We ask at which pressure the minimum direct gap of BaCaHf2O6 (P4/mmm) reaches 5.50 eV, within 0.01 eV, and answer this with calculations using HSE06@PBE in GPAW. The structures we use had previously been relaxed with a different method, PBE. Only the settings 0, 3, 6 and 9 GPa enter the calculations, so the answer must come from among them.

The first run, at 0 GPa, gives 5.46 eV.

The initial run, at the extreme setting, undershoots. Since nothing lies further out, the search continues inward with 3 GPa, which returns 5.50 eV.

This is within the tolerance of the target value, so the search ends.